BaTiTe3 (P6_3/mmc): choosing the biaxial strain in the (0001) plane to reach a target density

The target is a density of 5.71 g/cm³ for BaTiTe3 (P6_3/mmc), with a tolerance of 0.02 g/cm³. We vary the biaxial strain in the (0001) plane and calculate each setting with r2SCAN in VASP 6.6.1. Keep in mind that calculations can be run only at -2, -1, 0, +1 and +2 %, so the answer has to be one of these settings.

At 0 %, the first calculation gives 5.79 g/cm³. The result so far is too high, and stretching a crystal usually lowers its density. On that basis the search continues with +2 %, which returns 5.62 g/cm³. The last two points, joined by a straight line, suggest about +0.9 %. We take the nearest available setting, +1 %, which gives 5.71 g/cm³. This meets the target of 5.71 g/cm³ within the tolerance, so no further runs are needed.

For reference, every run is collected in the following table in the order it was carried out.

| strain (%) | density (g/cm³) |
|---|---|
| 0 | 5.79 |
| 2 | 5.62 |
| 1 | 5.71 |